# Target formation energy within a set of crystals of three elements

Goal: find which of 10 crystals of three elements has a formation energy of -0.525 eV/atom, within 0.080 eV/atom. Candidates are calculated one at a time with PBEsol+D3(BJ) in SIESTA 5.4.2.

For guidance, the table gives the mean atomic mass of every candidate, already known.

```
candidate         structure  mean atomic mass (u)
AlInO3                  R3c                    38
CdSnO2               P2_1/m                    66
GaCuSe2               I-42d                    73
NaCdF3     cubic perovskite                    38
Al2SeS                  R3m                    41
Zn5SeS4               I-4m2                    53
Ca2In2O5               Ima2                    43
Zn2SeS                F-43m                    60
GaInTe2                 R3m                   110
MgZn2O3               P-3m1                    34
```

For crystals of three elements, earlier results link a higher mean atomic mass mostly to a higher formation energy. The next candidate is chosen accordingly. AlInO3 comes first and gives -2.516 eV/atom. This is too low, so next is a crystal with a higher mean atomic mass: GaInTe2, with 110 u. It gives -0.230 eV/atom. The result is above the target, so the next candidate has a lower mean atomic mass. GaCuSe2, at 73 u, gives -0.328 eV/atom. Too high. We move to a lower mean atomic mass and take CdSnO2 (66 u), which gives -1.163 eV/atom. With all four runs done, the search has not reached its target of -0.525 eV/atom. The mean atomic mass sought should fall between 66 u and 73 u, as the results and the search rule indicate, but the untried candidates all lie outside that range. The closest value, -0.328 eV/atom, belongs to GaCuSe2.